Setting biaxial strain in the (001) plane to reach a given Fermi velocity in WMo2 (Fmmm)

The biaxial strain in the (001) plane giving WMo2 (Fmmm) a Fermi velocity of 7.653 ×10⁵ m/s (within 0.020 ×10⁵ m/s) is sought. Each run uses RPBE in SIESTA. Geometry from a prior relaxation with PBE. Runs are available only at -1.5, -0.75, 0, +0.75 and +1.5 %.

Run 1, at 0 %: 7.560 ×10⁵ m/s. Low by more than the tolerance. Second point at +0.75 %: 7.449 ×10⁵ m/s. A line through the last two results gives about -0.63 %. Nearest setting is -0.75 %, result 7.661 ×10⁵ m/s. This is within the tolerance around the target of 7.653 ×10⁵ m/s, so the search ends here after three runs.